At what biaxial strain in the (001) plane does YScV2O8 (I-4) have a static permittivity of 22.0, to within 0.2? I find out with calculations in the unnamed code, using r2SCAN. For this question I am restricted to runs at -1.5, -0.75, 0, +0.75 and +1.5 %.

The run at 0 % comes first and gives 20.8.

This lies too low, but from one point I cannot tell which way the setting should move. A second run at +0.75 % gives 22.1. This meets the target of 22.0 within the tolerance, so no further run is needed.